Among 10 crystals that contain oxygen, which one reaches a minimum direct gap of 5.794 eV, to within 0.100 eV? Candidates are calculated one by one with MS2 in GPAW.

For all candidates the mean atomic mass is known in advance:

| candidate | mean atomic mass (u) |
|---|---|
| HfPbO3 (cubic perovskite) | 86.74 |
| SrO (rock salt) | 51.81 |
| GeO2 (P3_121) | 34.88 |
| HfGeO4 (P-4m2) | 52.52 |
| RbSrCO3F (P-6m2) | 36.01 |
| InAgO2 (R-3m) | 63.67 |
| LuBO3 (R-3c) | 46.76 |
| PbZrO3 (cubic perovskite) | 69.28 |
| PbTiO3 (cubic perovskite) | 60.61 |
| SnPbO3 (cubic perovskite) | 74.78 |

Earlier results for crystals that contain oxygen show that those with a higher mean atomic mass mostly have a smaller minimum direct gap. This guides the choice of the next candidate.

Starting with HfPbO3, the minimum direct gap is 2.447 eV. Since the value is too low, a lower mean atomic mass is needed. LuBO3 has 46.76 u and gives 5.763 eV. With this, the crystal that meets the target of 5.794 eV is found, and the search ends.